The aim was to find the thickness of a film with (11-20) faces at which the electron affinity of Mg2ZnO3 (P-3m1) reached 3.467 eV within 0.008 eV. This was determined from PBEsol calculations in the unnamed code. The grid of settings comprised 4.5, 6, 7.5 and 9 Å only.

A first calculation was made at 4.5 Å and gave 3.828 eV. Since the result from the extreme setting used first was too high, all remaining candidates lay on one side of it. The run with 6 Å followed and yielded 3.468 eV. With this result inside the tolerance, the search ended.